# Setting the mean nearest-neighbour distance of Cr2CuS4 (I4_1/amd) by biaxial strain in the (001) plane

I ran PBEsol in VASP to find the biaxial strain in the (001) plane at which Cr2CuS4 (I4_1/amd) reaches a mean nearest-neighbour distance of 2.2654 Å. The tolerance was 0.0020 Å. The settings available to me are -2, -1, 0, +1 and +2 %, and nothing in between.

The first run, at -1 %, gives 2.2499 Å. The current value is too low. The relevant fact here is that stretching a crystal usually moves its atoms apart. Following it, the next setting is +1 %. That run gives 2.2661 Å. That is close enough to the target of 2.2654 Å, and I stopped there.